Share of Te replaced by S as a route to a target mean nearest-neighbour distance in Bi4Sb2Te9 (single layer)

Calculations with PBEsol in the unnamed plane-wave code are used to find at which share of Te replaced by S the mean nearest-neighbour distance of Bi4Sb2Te9 (single layer) comes to 2.7099 Å, within 0.0020 Å. Runs could be performed at 0, 22.2, 66.7, 88.9 and 100 % and at no other settings.

At 66.7 %, the first run yields 2.7786 Å.

A second run at 100 % is needed, because the value is too high and one run does not reveal which way to move. It gives 2.7108 Å. That result is within the tolerance, and no further runs were needed.